This part concerns AlPO4 (P6_3mc). Using PET-OMAD-S calculations in UPET, I search for the biaxial strain in the (0001) plane at which its strain normal to the plane is 2.3 %, give or take 0.2 %. I can only run calculations at the following settings: -2.4, -1.2, +1.2 and +2.4 %.

My first calculation was at −1.2 %. The result is 1.1 %. The value so far was too low. Since a crystal that is stretched in a plane usually gets thinner across it, I moved to −2.4 %, on the side this points to, and obtained 2.2 %. With that, the target of 2.3 % is met within the tolerance, after two runs in total.